To find a crystal with a transverse speed of sound of 4.44 km/s (within 0.10 km/s) among 13 crystals of two elements, I ran MACE-MPA-0 calculations in MACE 0.3.16, one candidate after another. Here are the candidates with their mean atomic mass, which we already know:

```
candidate     structure  mean atomic mass (u)
SrH2               Pnma                    30
Li2S       antifluorite                    15
Ge7C              P-43m                    65
Al2Ru            I4/mmm                    52
HgSe        zinc blende                   140
BN          zinc blende                    12
Bi5Sb3              R3m                   176
CuRu               R-3m                    82
CoGe          CsCl type                    66
NbW6               C2/m                   171
HfC           rock salt                    95
MgPd          CsCl type                    65
HfSi2              Fddd                    78
```

Past results for crystals of two elements show the mean atomic mass and transverse speed of sound moving in opposite directions for the most part, with a higher mean atomic mass generally meaning a lower transverse speed of sound. That shaped the order of the search. Ge7C was calculated first and gave a transverse speed of sound of 2.31 km/s. That is too low, so the next candidate had a lower mean atomic mass: BN, at 12 u. It gave 9.46 km/s. Drawing a straight line through the two latest results gives about 49 u for the mean atomic mass. Al2Ru, at 52 u, is the nearest of the remaining crystals, and its result was 4.27 km/s. Since the result is below the target, I picked SrH2, whose mean atomic mass is lower, at 30 u. It came out at 2.58 km/s. The result for SrH2 moved away from the target, against the rule of thumb, so the mean atomic mass is clearly not all that counts. Being below the target, this pointed towards a lower mean atomic mass, so I took Li2S next, with a mean atomic mass of 15 u, and got 4.41 km/s. This crystal fits the target, so no further candidates needed checking.